Using VASP with PBEsol, we search for the biaxial strain in the (0001) plane that gives NaRhO2 (R-3m) a mean nearest-neighbour distance of 2.163 Å, accepting any result within 0.001 Å of this value. Within the present set of calculations, the setting can take only the values 0, +1, +2 and +3 %, and values in between are not accessible.

The first run, at +2 %, gives 2.154 Å. As the current result is too low and stretching a crystal usually moves its atoms apart, the search continues on the side this indicates, with +3 %. That run gives 2.163 Å. Since this falls inside the tolerance, the search ends, after two runs in total.